I want to find the biaxial strain in the (001) plane at which ZnTe (zinc blende) has a band gap of 1.94 eV, to within 0.01 eV. The runs use HSE06@PBE in GPAW 26.7.0. The crystal structures had been relaxed with PBE before these calculations. The setup allows runs at -1, 0, +1 and +2 %, with no settings in between or beyond these.

The first run, at +1 %, gives 1.82 eV.

The value is too low, but one point does not show the direction. I try -1 % next, which gives 1.94 eV. The result is within the tolerance, so no further runs are needed. The search took two runs in total.